Calculations with PBEsol in VASP 6.6.1 were used to find at which biaxial strain in the (11-20) plane the strain normal to the plane of Mg2ZnO3 (P-3m1) came to 0.44 %, within 0.06 %. Runs were possible only at -1, -0.5, +0.5 and +1 %.

A first run was made at +1 %, giving -0.56 %.

The value so far was too low. Since a crystal that is stretched in a plane usually gets thinner across it, the next run used -0.5 %, which gave 0.30 %.

The step had been in the right direction but too short. A run at -1 %, further along, gave 0.61 %.

Since -1 % and -0.5 % are neighbouring settings and their results enclosed 0.44 %, no further runs were possible. Neither was within the tolerance. The closest value, 0.30 %, came from -0.5 %, and a straight line between the two results reached the target at about -0.73 %.

The table below gives the full list of runs described above, ordered as they were made.

```
strain (%)	normal strain (%)
1	-0.56
-0.5	0.30
-1	0.61
```